**Lattice parameter a of KInPd (half-Heusler) as a function of pressure**

Target: a lattice parameter a of 6.7652 Å for KInPd (half-Heusler), within 0.0100 Å. Setting: pressure. Method: PBE in GPAW. The available settings are limited to 0, 1.5, 3 and 4.5 GPa.

At 0 GPa, the first result is 7.0302 Å. The current value is too high. It is known that pressure usually shortens the lattice parameters, so 3 GPa is the sensible next setting. It gives 6.8349 Å.

The last two runs, joined by a straight line, suggest about 4.1 GPa. At 4.5 GPa, the nearest setting on offer, the result is 6.7619 Å. Close enough to 6.7652 Å, so no further runs are needed.

Below is a summary of all runs, in the same order in which they were carried out.

| pressure (GPa) | a (Å) |
|---|---|
| 0 | 7.0302 |
| 3 | 6.8349 |
| 4.5 | 6.7619 |